Which of 17 films that contain aluminium has an ionisation energy of 4.961 eV, within 0.100 eV? The ionisation energy is calculated with PBEsol in Quantum ESPRESSO 7.5, one candidate at a time. Values of the band gap for all candidates were available from earlier calculations and are collected below.

```
candidate          crystal structure    film  band gap (eV)
Al2CS(11-20)                     R3m   6.9 Å           1.08
AlGaInN3(010)                     Cm   9.8 Å           1.24
AlGa4As5(100)                    I-4  13.5 Å           0.81
AlCuSe2(110)                   I-42d   7.9 Å           1.33
Al3GaSb4(11-20)                  R3m   4.4 Å           1.28
Al4InP5(11-20)                   R3m   7.8 Å           1.29
Sc2AlN3(001)                    Immm   9.2 Å           0.86
GaAlN2(100)                   Pca2_1   5.4 Å           2.24
Al2GaN3(11-20)                 P-3m1   8.7 Å           0.56
ScAlGaN3(110)                   I4mm   4.3 Å           1.30
Al2SiO5(001)                    Cmcm  13.6 Å           4.93
Al2PN(11-20)                     R3m   6.9 Å           1.31
Al4SbAs2P(11-20)                 R3m   4.1 Å           1.80
AlInO3(010)                       Cc  12.1 Å           2.18
AlHO2(010)                      Pnma   4.3 Å           3.86
AlP(10-10)                  wurtzite  10.0 Å           1.73
Sc2AlGa3N6(10-10)               P31m   9.9 Å           2.01
```

For films that contain aluminium, earlier results indicate that the ionisation energy is mostly higher where the band gap is larger. The choice of candidates follows this.

The first candidate is Sc2AlN3(001), with an ionisation energy of 3.352 eV.

This is too low, so a crystal with a larger band gap is next: GaAlN2(100), with a band gap of 2.24 eV. It gives 5.729 eV.

Joining the last two results by a straight line gives about 1.79 eV as the band gap for the target. Al4SbAs2P(11-20), with 1.80 eV, is nearest among those left and gives 5.594 eV.

This is too high, so a crystal with a smaller band gap is next: AlGaInN3(010), with a band gap of 1.24 eV. It gives 5.344 eV.

Being above the target, this calls for a smaller band gap. Al2CS(11-20), at 1.08 eV, gives 4.898 eV.

The crystal matches the target value 4.961 eV within the tolerance, which ends the search.